We determine the share of Al replaced by Ni for which the lattice parameter a of Al (fcc) comes to 3.827 Å, within 0.030 Å, by a sequence of calculations with PBEsol in Quantum ESPRESSO 7.5. At settings other than 0, 25, 75 and 100 %, no runs could be done.

At 75 %, the first calculation yields 3.518 Å.

The result falls short of the target, and one run alone does not show which way the setting should change. A second run at 100 % gives 3.462 Å.

The change moved the result away from the target, so the setting is taken to the other side, to 25 %. This gives 3.809 Å.

The deviation from the target is now within the tolerance, and the search is concluded.

The runs are summarized below in the order in which they were performed.

```json
[
  {"share replaced (%)": 75, "a (Å)": 3.518},
  {"share replaced (%)": 100, "a (Å)": 3.462},
  {"share replaced (%)": 25, "a (Å)": 3.809}
]
```